This entry seeks the strain along [100] under uniaxial stress at which GaInN2 (Cm) has a mean nearest-neighbour distance of 2.032 Å. A deviation of 0.001 Å is accepted. The runs use PET-OMat-S in UPET 0.3.1. The permitted settings are -1.5, 0, +1.5 and +3 %. Runs at other settings are not possible.

The search starts at 0 %. The value there is 2.024 Å. The result up to now is too low. The relevant fact is that stretching a crystal usually moves its atoms apart. This points toward +3 %. At +3 % the value is 2.032 Å. The tolerance is met. The search is complete after two runs.